# Adjusting the strain along [0001] under uniaxial stress to reach a wanted transverse strain in Sc2GaInO6 (P-3m1)

We want the strain along [0001] under uniaxial stress at which Sc2GaInO6 (P-3m1) has a transverse strain of -0.30 %. A deviation of up to 0.03 % is acceptable. The calculations use SevenNet-l3i5 in SevenNet 0.13.0. Runs are possible only at the settings -1.5, -0.75, +0.75 and +1.5 %.

We begin at -1.5 %. The result is 0.32 %. We have a value that is too high. It is known that a crystal that is stretched in one direction usually shrinks across it. That points the search toward -0.75 %. With -0.75 % we obtain 0.16 %. We draw a straight line through the last two results. It meets the target near +1.41 %. We run at +1.5 %, the closest setting, and get -0.29 %. That is close enough to -0.30 %. No further run is needed.

The next table summarizes the runs described so far. They are listed in the order in which they were carried out.

```
strain (%)  transverse strain (%)
-1.5                         0.32
-0.75                        0.16
1.5                         -0.29
```